Runs with PBE+D3(BJ) in GPAW are used to find the biaxial strain in the (0001) plane at which SnSe2 (CdI2 type) reaches a maximum zone-centre phonon frequency without LO shift of 242 cm⁻¹. A deviation of up to 1 cm⁻¹ is accepted. Calculations are available only at -1.2, 0, +1.2 and +2.4 %.

A first calculation at -1.2 % yields 248 cm⁻¹. A value that is too high came from the first run. That run used a setting at the end of the range. The remaining candidates all lie on one side. 0 % comes next. The result is 241 cm⁻¹.

The target of 242 cm⁻¹ is reached within the tolerance. The search ends after two runs. The runs interpolate to about -0.17 % for a value of exactly 242 cm⁻¹.